Which of 13 crystals of four elements has a transverse speed of sound of 2.7 km/s, within 0.1 km/s? We calculate the transverse speed of sound for one candidate at a time, with PET-MAD-S 1.6 in UPET.

For each candidate we already know the mean atomic mass:

```
candidate    structure  mean atomic mass (u)
Al2In2Se5S          C2                 71.05
Ag2SbPS6            Cm                 56.08
SnPb5TeSe5        P3m1                139.76
MgHg2Te2Se        P3m1                126.61
Zr5HfC3N3           Cm                 59.39
Al2GaIn2P5         R3m                 50.82
AlCuPt2F12         P-1                 44.29
In5SbAs2P2       I-4m2                 90.77
CsPbICl2          Pmmm                107.58
ScAlGa2S6           R3                 40.37
SnPb2TeSe2      I4/mmm                136.44
Al2In2As3P          Pm                 67.42
Ag3Bi2AsSe6      P-3m1                107.53
```

We choose the next candidate with a rule from earlier results. For crystals of four elements, the transverse speed of sound is mostly lower when the mean atomic mass is higher.

The first candidate is Zr5HfC3N3. Its transverse speed of sound comes out as 4.2 km/s. This lies above the target. So we move to a higher mean atomic mass. CsPbICl2 has 107.58 u and gives 1.1 km/s. The straight line through the last two results reaches the target at a mean atomic mass of about 82.71 u, and In5SbAs2P2 (90.77 u) is closest among those left. It gives 2.2 km/s. The result is too low. A crystal with a lower mean atomic mass should help. We choose Al2In2Se5S, at 71.05 u, and get 2.4 km/s. The value is below the target. Next comes Al2In2As3P, whose mean atomic mass is lower at 67.42 u. The result is 2.8 km/s. With this crystal the search is complete.